**Searching among crystals of space group C2/m for a target formation energy**

Task: among 9 crystals of space group C2/m, find one with a formation energy of −3.63 eV/atom to within 0.10 eV/atom. Candidates are calculated one after another with r2SCAN in VASP. Each candidate's volume per atom is known from previous calculations and listed below.

| candidate | volume per atom (Å³) |
|---|---|
| LiGaSiO4 | 9.41 |
| Al2O3 | 9.35 |
| BaAg2SnS4 | 23.61 |
| La2AlCu3O6 | 14.91 |
| Sc4Te3Se | 24.35 |
| HfW2Si6 | 14.32 |
| Sr2ZrHfO6 | 13.78 |
| ZrTaSi4 | 15.76 |
| LaY5Nb2O14 | 13.34 |

Among crystals of space group C2/m, a larger volume per atom mostly goes with a higher formation energy in earlier results. We use that to guide the choice.

We started with BaAg2SnS4. Its formation energy comes out at −0.75 eV/atom. Since the value exceeds the target, the next candidate is LaY5Nb2O14, whose volume per atom is smaller at 13.34 Å³. Its result is −3.70 eV/atom. So this crystal is the one the search was after. Done after two runs.